We search 10 crystals that contain niobium for a volume per atom of 10.877 Å³, allowing 0.200 Å³ either way. One candidate at a time, the volume per atom is calculated with r2SCAN in the unnamed code. For every candidate, the mean atomic mass is known in advance and listed below.

```
candidate          mean atomic mass (u)
HfTiNbN3 (I4mm)                   60.21
Ta5NbC2N (P1)                    115.08
Ba2YNbO6 (Fm-3m)                  55.25
TiNb2N3 (C2/c)                    45.95
HfNbN2 (P6_3/mmc)                 74.85
NbCrAlC (P6_3mc)                  45.97
HfNbB2 (Pmn2_1)                   73.25
TaNbH2O6 (R-3)                    37.19
Nb2GeC (P6_3/mmc)                 67.61
ZrNb5N6 (P-6m2)                   53.32
```

When choosing among crystals that contain niobium, it helps that a higher mean atomic mass has mostly gone with a larger volume per atom in earlier results for such crystals. We let this guide the search.

Starting with Ta5NbC2N, we find a volume per atom of 13.640 Å³. The result is above the target. We therefore move to a lower mean atomic mass and try HfNbN2 (74.85 u), which gives 11.145 Å³. From a straight line through the previous two results, the target should sit at a mean atomic mass near 70.53 u. The best match left is HfNbB2, whose mean atomic mass is 73.25 u, and it gives 12.139 Å³. Here the rule of thumb did not hold, since HfNbB2 moved the result away from the target. The mean atomic mass is only part of the picture, and the search continues. We are too high, which points to a crystal with a lower mean atomic mass. With 60.21 u, HfTiNbN3 fits, and it gives 10.766 Å³. This is the crystal we were looking for.